Isotropic strain as a handle on the width of the top valence band of TlBr (CsCl type)

We look for the isotropic strain that gives TlBr (CsCl type) a width of the top valence band of 2.44 eV, within 0.02 eV, using LDA calculations in the unnamed code. Runs can only be set up at the following settings: -1.5, -1, 0, +0.5 and +1.5 %.

At 0 %, the first run gives 2.49 eV. With the result above the target and only one run done, the direction is unclear. A run at −1 % gives 2.65 eV. From a linear estimate based on the last two runs, the target lies near +0.31 %. The closest setting we can use is +0.5 %, giving 2.41 eV. No setting meets the tolerance. The target of 2.44 eV lies between the results for 0 % and +0.5 %, two neighbouring settings, but neither is close enough. The closer one is +0.5 %, with 2.41 eV. A straight line between the two results reaches 2.44 eV at about +0.31 %.